Calculations with PBE in Quantum ESPRESSO 7.5 are run on one candidate at a time to find which of 12 crystals that contain rhodium has a volume per atom of 12.533 Å³, within 0.200 Å³. Each candidate's mean atomic mass is known in advance:

```
candidate	structure	mean atomic mass (u)
PtRhO4	Pmmm	60.3
NiRh2Sn	Heusler	95.8
InRh	CsCl type	108.9
NiCuRh	I4mm	75.0
Al2RhRu	P4/mmm	64.5
PtRhPb4	Cmme	187.8
Al4RhIr3	Im-3m	98.4
Al2RhMo	P4/mmm	63.2
Al4RhRu3	Im-3m	64.3
InRh2Ge3	Fmm2	89.8
Rh6SiGe	P4/mmm	89.8
AlNiCuRh	F-43m	63.0
```

Earlier results for crystals that contain rhodium show that those with a higher mean atomic mass mostly have a larger volume per atom, which guides the choice. Candidate one is InRh2Ge3: 17.100 Å³. The last result is too high, so a crystal with a lower mean atomic mass comes next: PtRhO4, at 60.3 u. It gives 10.982 Å³. A linear estimate from the last two results places the target near a mean atomic mass of 67.8 u. The closest remaining candidate is Al2RhRu, at 64.5 u, which gives 13.530 Å³. Above target. Next is AlNiCuRh, whose mean atomic mass is lower, at 63.0 u. It returns 12.693 Å³. At 12.693 Å³, AlNiCuRh reaches the target of 12.533 Å³ after four runs.